Which of 13 crystals that contain zinc had an effective electron mass of 0.29 mₑ, within 0.01 mₑ? The effective electron mass was calculated for one candidate at a time with LDA in Quantum ESPRESSO. Below are the candidates together with their band gap, as found in earlier calculations.

```
candidate           band gap (eV)
Sc2ZnO4 (spinel)              3.0
MgZn4CdS6 (R3m)               1.6
ZnS (zinc blende)             2.1
MgZn4S5 (R3m)                 2.2
ZnHgS2 (P3m1)                 0.3
Zn4SeS3 (P3m1)                1.6
Zn5Se2S3 (R3m)                1.4
ZnO (wurtzite)                0.8
Zn2SiGeN4 (Pc)                2.9
Sc2TiZnO6 (R3)                3.2
NaLiZn3Te4 (F-43m)            1.2
ZnIn4CdO8 (F-43m)             1.2
Zn4TeSe3 (P-43m)              1.0
```

The choice of candidates drew on a pattern seen earlier in crystals that contain zinc: where the band gap was larger, the effective electron mass was mostly larger as well. The search began with Sc2ZnO4, which gave 0.45 mₑ. With the result too high, the next pick was Zn2SiGeN4, whose band gap was smaller at 2.9 eV. It gave 0.28 mₑ. The match was close enough to 0.29 mₑ, and the search among the crystals ended with this one.